**Looking through crystals that contain antimony for a wanted minimum direct gap**

Search over 16 crystals that contain antimony for a minimum direct gap of 2.0 eV, to within 0.1 eV. Calculations: PBE0@PBE in GPAW 26.7.0, one crystal at a time. Before these runs the structures were relaxed with a different method, PBE+D3(BJ). Candidates with their known mean atomic mass:

```
candidate     structure  mean atomic mass (u)
Sb4Se3S3         Pmc2_1                    82
Bi3SbTe3Se3          Pm                   137
AgSbH4O4           P2/m                    30
Sb2I3Cl3           P31m                    91
SbSeI              Pnma                   109
Sb2Te2Se            R3m                   116
Sb2S2IBr         Pmn2_1                    86
Bi2Sb2Te3Se3         Pm                   128
Bi3SbTe6           R-3m                   151
CdSbSe3            C2/m                    94
Bi3SbS6            R-3m                    94
BiSbTeSe2           R3m                   123
NbSbCl8            Cmmm                    50
Sb2S3              Pnma                    68
Sb2Te2S             R3m                   106
BiSbI6             P312                   137
```

For crystals that contain antimony, a higher mean atomic mass has mostly gone with a smaller minimum direct gap in earlier results. This guides the choice here.

1. Began with Sb2S3 and got 2.3 eV.
2. Since the last result is too high, tried Sb4Se3S3 (a higher mean atomic mass, 82 u) and got 2.0 eV.

Match found: this is the crystal that was looked for. Search closed.